Finding the pressure that gives MgO (rock salt) the wanted density

The goal is a density of 3.688 g/cm³ for MgO (rock salt), with a tolerance of 0.006 g/cm³, and the setting we vary is the pressure. Each run is an r2SCAN calculation in VASP 6.6.1. Runs exist for 0, 1.5, 3 and 6 GPa. Those are the only settings we can pick from.

We start at 0 GPa and get 3.627 g/cm³. The value so far is too low. We know that pressure raises the density, so the next setting should lie on the side that corrects this. That points to 1.5 GPa, which gives 3.656 g/cm³. If we draw a straight line through the last two runs, it reaches the target at about 3.2 GPa. The nearest setting we can use is 3 GPa, and that gives 3.687 g/cm³. So the result falls within the tolerance, and the search is finished after three runs.